We calculate the mean nearest-neighbour distance of 13 crystals that contain scandium one by one with PET-OMat-S in UPET until one reaches 2.00 Å within 0.03 Å. For all candidates, the mean atomic mass is known in advance, as the following table shows.

| candidate | mean atomic mass (u) |
|---|---|
| Y2ScInN4 (C2/m) | 49.20 |
| YScGa2N4 (P4mm) | 41.17 |
| KScTaBiO6 (P4mm) | 57.00 |
| ScVInC (P-6m2) | 55.68 |
| ScAl2GaN4 (P4/mmm) | 28.08 |
| ScSbO4 (Cmmm) | 38.45 |
| ScHO2 (Pa-3) | 19.49 |
| ScIn3O6 (R3) | 48.54 |
| YScAlN3 (Imm2) | 33.81 |
| ScAlIn2N4 (Fmmm) | 44.70 |
| ScAl3N4 (Pm-3m) | 22.74 |
| ScZrPd4 (F-43m) | 93.64 |
| Cs2KScI6 (Fm-3m) | 111.13 |

For crystals that contain scandium, earlier results link a higher mean atomic mass to a mostly larger mean nearest-neighbour distance, and the search relies on this link.

The search starts at ScZrPd4, whose mean nearest-neighbour distance is 2.80 Å.

We continue with YScGa2N4, whose mean atomic mass is lower at 41.17 u, because the last result is too high. This yields 2.05 Å.

The last two results, joined by a straight line, point to a mean atomic mass of about 37.67 u. Among the candidates left, ScSbO4 with 38.45 u is nearest, and its result is 2.02 Å.

This crystal meets the target of 2.00 Å, and the search stops.